Calculations with PET-OMAD-S in UPET were performed for one candidate at a time, to identify which of 13 films with (0001) faces that contain oxygen has a surface energy of 1.77 J/m² within 0.05 J/m².

Earlier calculations give the following values of the mean nearest-neighbour distance for the candidates.

```
candidate	crystal structure	film	mean nearest-neighbour distance (Å)
SnO2(0001)	P3_121	10.4 Å	1.94
Y2O3(0001)	P-3m1	17.7 Å	2.26
ZnSnO3(0001)	R-3	18.7 Å	2.00
In2O3(0001)	R-3c	9.8 Å	2.08
SiO2(0001)	P3_121	5.5 Å	1.58
AlCoO3(0001)	R-3	8.6 Å	1.83
Al2O3(0001)	R-3c	13.0 Å	1.82
YOF(0001)	R-3m	6.3 Å	2.27
GaInO3(0001)	R-3	14.1 Å	1.99
MgNiO3(0001)	R-3	9.0 Å	1.89
Ga2O3(0001)	R-3c	9.0 Å	1.88
Lu2O3(0001)	P-3m1	5.7 Å	2.25
MgTiO3(0001)	R-3	18.5 Å	1.89
```

For films with (0001) faces that contain oxygen, earlier results indicate that the surface energy tends to be lower when the mean nearest-neighbour distance is larger. This was used to select the next candidate. The calculation for MgNiO3(0001), taken first, yields 0.79 J/m². The result is too low. The next candidate, SiO2(0001), has a smaller mean nearest-neighbour distance (1.58 Å) and gives 2.35 J/m². Too high. Moving to a larger mean nearest-neighbour distance, the next candidate is Al2O3(0001) (1.82 Å), which yields 1.78 J/m². This crystal meets the criterion, and the search stops here.